# Worked solution: matching the mean nearest-neighbour distance of CaRh2 (cubic Laves) by choice of pressure

Problem: at which pressure does the mean nearest-neighbour distance of CaRh2 (cubic Laves) reach 2.7618 Å, within 0.0030 Å? I answer this with PET-OMat-S calculations in UPET 0.3.1. I can only carry out calculations at 0, 2.5, 5, 7.5 and 10 GPa and at no other setting.

My first calculation is at 0 GPa, and the result is 2.8267 Å. The result is too high. I know that pressure usually brings the atoms closer together, so the next setting is 2.5 GPa. It gives 2.8086 Å.

A linear estimate from the last two runs puts the target at about 9.0 GPa. I use the nearest setting, 10 GPa, and obtain 2.7625 Å. That is close enough to the target of 2.7618 Å, and I stop.